The goal here is to find, among 10 crystals that contain cadmium, a crystal with a formation energy of −0.247 eV/atom, within 0.050 eV/atom. Each candidate is calculated separately with PBE in GPAW 26.7.0.

Earlier calculations give the volume per atom for every candidate, as shown in the following table.

```
candidate	structure	volume per atom (Å³)
MnCdTe2	Pmn2_1	33.76
Zn5CdS6	P3m1	21.05
CdCuF3	P2/m	17.39
CdNi2Ru	Heusler	13.88
Mg6ZnCd3O10	Pm	10.85
MgCd4Te5	Imm2	35.55
ZnCdO2	R3m	14.44
MnCd3O4	Pm-3m	12.99
Cd2HgSeS2	Imm2	27.46
Cd2HgSe3	I-4m2	30.01
```

In earlier results for crystals that contain cadmium, the volume per atom and the formation energy mostly rise together, so a larger volume per atom points to a higher formation energy. This guides the choice.

First, we calculate ZnCdO2. The result is −1.157 eV/atom. The value falls short of the target, so we go to a larger volume per atom. For Cd2HgSeS2 (volume per atom 27.46 Å³), the result is −0.499 eV/atom. Drawing a straight line through the previous two points, the target should be near a volume per atom of 32.45 Å³. The nearest remaining candidate is MnCdTe2, at 33.76 Å³, which gives −0.253 eV/atom. That is close enough to −0.247 eV/atom, and the search among the crystals is complete.